The question is which of 8 crystals of the CsCl type has a bulk modulus of 135 GPa, within 5 GPa. I answer it by calculating the candidates one after another with RPBE in SIESTA 5.4.2.

For each candidate, the mean nearest-neighbour distance from earlier calculations is listed below.

| candidate | mean nearest-neighbour distance (Å) |
|---|---|
| AlIr | 2.6219 |
| FeCo | 2.4912 |
| ScCd | 3.0959 |
| ScAl | 2.9478 |
| AlRu | 2.6165 |
| ScAg | 3.0060 |
| ScCu | 2.8407 |
| AlCo | 2.4881 |

I used a trend from earlier results for crystals of the CsCl type. Those with a larger mean nearest-neighbour distance mostly have a lower bulk modulus.

Starting with ScCd, I get 64 GPa for the bulk modulus.

The value is below the target. I therefore chose ScAl, with its smaller mean nearest-neighbour distance of 2.9478 Å, and got 73 GPa.

The value is too low. So the next pick is AlIr, whose mean nearest-neighbour distance is smaller, at 2.6219 Å. It gives 227 GPa.

From a linear estimate over the last two runs, the mean nearest-neighbour distance should be about 2.8166 Å. The closest remaining candidate is ScCu at 2.8407 Å, which gives 89 GPa.

The search ends here without a match. Going by my results and the rule that guided the search, the wanted crystal should have a mean nearest-neighbour distance from 2.6219 Å to 2.8407 Å. None of the untried candidates lies in that interval. The nearest I came was 89 GPa, for ScCu.